The goal is a mean nearest-neighbour distance of 2.860 Å, within 0.003 Å, for Sb4Se3 (R-3m), and the setting we vary is the biaxial strain in the (0001) plane. All runs use r2SCAN+D3(BJ) in VASP. The settings open to us are -3, -1.5, 0, +1.5 and +3 %, and no runs are possible in between.

At 0 %, the first calculation yields 2.853 Å. Our current value is too low. Physics points the way here: stretching a crystal usually moves its atoms apart. Following that, we moved to +3 % and obtained 2.882 Å.

Since the results at 0 % and +3 % bracket the target, we try +1.5 %, which lies between them, and get 2.868 Å. We have to stop here without a match. The settings 0 % and +1.5 % sit next to each other, and their results bracket the target of 2.860 Å, but both miss it by more than the tolerance allows. The better one is 0 %, at 2.853 Å, and a straight line between them crosses the target near +0.7 %.

Taken together, the calculations above make up the following sequence of runs.

```
strain (%)  mean nearest-neighbour distance (Å)
0                                         2.853
3                                         2.882
1.5                                       2.868
```